Ga2SbAs (P-4m2): finding the biaxial strain in the (001) plane that gives a chosen mean nearest-neighbour distance

I looked for the biaxial strain in the (001) plane at which the mean nearest-neighbour distance of Ga2SbAs (P-4m2) hits 2.5750 Å (tolerance 0.0020 Å), using PET-OMat-S in UPET. Runs are only available at 0, +1, +2 and +3 %.

At 0 % the result is 2.5656 Å. Since stretching a crystal usually moves its atoms apart and the value so far is too low, +1 % is the next setting to try. It gives 2.5760 Å. That is close enough, so the search stops after two runs.